# Biaxial strain in the (0001) plane as a means of setting the density of Si5Ge2Sn3 (R3m)

Using tblite 0.8.0 and GFN1-xTB, a series of runs was performed on Si5Ge2Sn3 (R3m) to locate the biaxial strain in the (0001) plane at which its density equals 4.36 g/cm³ within 0.01 g/cm³. Only the following settings can be computed: -4.5, -3, -1.5 and 0 %.

At 0 %, the initial calculation yields 4.19 g/cm³. The result up to this point is too low. Given that stretching a crystal usually lowers its density, the setting -1.5 % is taken next, and it gives 4.26 g/cm³.

From a linear estimate based on the last two runs, about -3.6 % is expected to give the target. The calculation is therefore run at -3 % and returns 4.32 g/cm³. The last two runs, joined by a straight line, point to approximately -4.0 %. At -4.5 %, the closest available setting, the value is 4.38 g/cm³. Neither -4.5 % nor -3 %, the two neighbouring settings whose results enclose 4.36 g/cm³, comes within the tolerance. The nearer result belongs to -4.5 % and amounts to 4.38 g/cm³. A linear estimate between the two points gives about -4.0 % for the target.